## Screening the estimated Vickers hardness of crystals of space group I-42d

Which of 13 crystals of space group I-42d reaches an estimated Vickers hardness of 4.4 GPa, to within 0.4 GPa? Candidates are calculated in turn with PET-OMAD-S in UPET.

The following table collects the bulk modulus of each candidate from earlier calculations.

```
candidate  bulk modulus (GPa)
Ga2AsP                  70.99
Ga2SbP                  63.24
Si2BP                  118.22
InAlSb2                 46.77
GaAlP2                  80.59
BSi2As                 105.96
GaAlN2                 187.87
Al2AsP                  75.84
GaInN2                 152.60
GaInSb2                 44.54
In2AsP                  59.41
GaAlSb2                 48.25
InAlN2                 162.47
```

Within crystals of space group I-42d, those with a higher bulk modulus have mostly shown a higher estimated Vickers hardness in earlier results, and the selection follows this rule. For GaAlN2, the first candidate, the result is 16.1 GPa. The next candidate, GaAlSb2, has a lower bulk modulus of 48.25 GPa, chosen because the last result was too high. Its result is 4.2 GPa. This is the crystal that matches 4.4 GPa, found after two runs.